For ZnAu (CsCl type), the question is what pressure gives a mean nearest-neighbour distance of 2.65 Å, within 0.01 Å. Runs at different settings were calculated in VASP with PBEsol. Calculations can only be carried out at the following settings: 0, 4, 8 and 12 GPa.

The search starts at 0 GPa, where the result is 2.71 Å. The current result is too high. From physics it is known that pressure usually brings the atoms closer together. Following this, the next run used 8 GPa and gave 2.67 Å.

From the last two runs, a straight line would reach the target near 12.0 GPa. Since the nearest available setting is 12 GPa, the next run uses it and gives 2.65 Å. With this value inside the tolerance, the search is finished.